**Tuning the volume per atom of Al4B3P7 (Cm) through the biaxial strain in the (001) plane**

To find the biaxial strain in the (001) plane at which Al4B3P7 (Cm) attains a volume per atom of 16.40 Å³, within 0.02 Å³, we performed a series of PBE calculations with VASP 6.6.1. Since runs are possible only at -0.5, 0, +0.5 and +1 %, the answer is restricted to these values.

We began at 0 %, where the calculation yields 16.53 Å³. It is known that stretching a crystal usually gives it more volume. As the current result was too high, this pointed to −0.5 % as the next setting, and the run there gave 16.41 Å³. This is close enough to the target of 16.40 Å³ to fall within the tolerance, which ended the search.